This report tracks a search for the strain along [0001] under uniaxial stress that brings the band gap of AlGa3O6 (R3) to 5.61 eV within 0.01 eV, using GLLB-SC in GPAW. All calculations use structures relaxed with PBEsol. Only the settings -0.75, 0, +0.75 and +1.5 % are available for runs.

Run 1 at 0 % gives 5.71 eV. Too high. One point gives no direction, so the second run is at +1.5 %, giving 5.61 eV. This is within tolerance of the target, so the search ends.